I wanted to find, among 10 films that contain germanium, one with an electron affinity of 3.884 eV give or take 0.080 eV. Each candidate was calculated in turn with RPBE in SIESTA. For the structures I used PBEsol relaxations done in advance, with a different method from the one used here. Earlier calculations give the band gap of each candidate, listed in the table below.

```
candidate      crystal structure             film  band gap (eV)
Si2GeC(010)                   Cm            6.8 Å          0.331
GeTe(11-20)                  R3m           10.4 Å          0.541
ZnGeN2(010)               P2_1/c            6.4 Å          1.680
Si2Ge3Sn(100)              I-4m2  6.1 Å, H-capped          1.184
GeSn(0001)                  R-3m  7.1 Å, H-capped          0.364
K2GeF6(10-10)              P-3m1            9.7 Å          6.231
MgGeN2(11-20)               P3m1            8.0 Å          0.838
TiGeO4(100)                 Cmmm            9.6 Å          1.103
Si3Ge2(110)                 C2/m  7.7 Å, H-capped          1.605
GeSn2N4(010)              P2_1/m            8.3 Å          0.163
```

For films that contain germanium, earlier results show that those with a larger band gap mostly have a smaller electron affinity, so I used that to guide the choice.

First I calculated K2GeF6(10-10) and got 0.752 eV.

The value is too low, so ZnGeN2(010) is tried next for its smaller band gap of 1.680 eV. It gives 3.924 eV.

So this crystal is the answer, after two runs.